**Matching a set effective electron mass within crystals that contain arsenic**

For 10 crystals that contain arsenic, the question is which one has an effective electron mass of 0.488 mₑ, give or take 0.020 mₑ. The effective electron mass of each candidate is calculated in turn with PBEsol in VASP 6.6.1.

From earlier calculations, the candidates have the following values of the band gap.

| candidate | band gap (eV) |
|---|---|
| KSr2AsBr2 (P-6m2) | 0.57 |
| ZnSiSbAs (C2) | 0.30 |
| AlIn4As3P2 (Cm) | 0.30 |
| YAsO4 (I4_1/a) | 3.77 |
| Ga2AsBr (Pmn2_1) | 0.65 |
| Al3SbAsP (P3m1) | 0.41 |
| Mg4ZnCdAs4 (Pm) | 0.48 |
| Al4GaInAs6 (C222) | 1.14 |
| GaIn4AsP4 (Cm) | 0.39 |
| MgAs2O6 (C2/m) | 2.42 |

The choice of candidates follows a pattern seen in earlier results for crystals that contain arsenic: a larger band gap mostly comes with a larger effective electron mass. A first calculation for Mg4ZnCdAs4 yields an effective electron mass of 0.052 mₑ. Too low. The search turns to MgAs2O6, whose band gap of 2.42 eV is larger, and finds 0.420 mₑ. That is too low, so a crystal with a larger band gap comes next: YAsO4, with 3.77 eV. It gives 0.480 mₑ. Here the search is complete. This is the crystal that matches 0.488 mₑ.